### Finding a crystal with a chosen volume per atom among crystals of space group R3c

Which of 10 crystals of space group R3c has a volume per atom of 14.34 Å³, within 0.90 Å³? We calculate the volume per atom for one candidate at a time. Each run uses PBEsol in the unnamed code. We already have the mean atomic mass of each candidate. The table shows these values.

| candidate | mean atomic mass (u) |
|---|---|
| AlInO3 | 38.0 |
| NaBiO3 | 56.0 |
| MnSnO3 | 44.3 |
| TiCrO3 | 29.6 |
| RuBiO3 | 71.6 |
| LuYO3 | 62.4 |
| SrHgBr3 | 105.6 |
| Ag3AsO4 | 57.8 |
| MgPbO3 | 55.9 |
| CaHgBr3 | 96.1 |

For crystals of space group R3c, earlier results link two properties. A higher mean atomic mass mostly comes with a larger volume per atom. We pick candidates with this in mind. The first candidate is MnSnO3. Its volume per atom comes out as 11.69 Å³. The last result is too low. We therefore try MgPbO3, whose mean atomic mass of 55.9 u is higher. This gives 12.12 Å³. This is too low. So we pick a crystal with a higher mean atomic mass: LuYO3, with 62.4 u. It gives 13.82 Å³. This crystal meets the tolerance. The search ends after three runs.